At which pressure does the lattice parameter c of ZnPt (P4/mmm) reach 3.3873 Å, within 0.0020 Å? Calculations with LDA in GPAW 26.7.0 answer this. The possible settings are 0, 2.5, 5 and 7.5 GPa, and no others.

First result: 3.4180 Å, at 0 GPa. With the value too high and given that pressure usually shortens the lattice parameters, the search continues at 2.5 GPa: 3.4018 Å. From a straight line through the last two runs, the estimate is 4.7 GPa. The run at 5 GPa, nearest to it, gives 3.3864 Å. That is within tolerance, so no further run is needed. The search took three runs.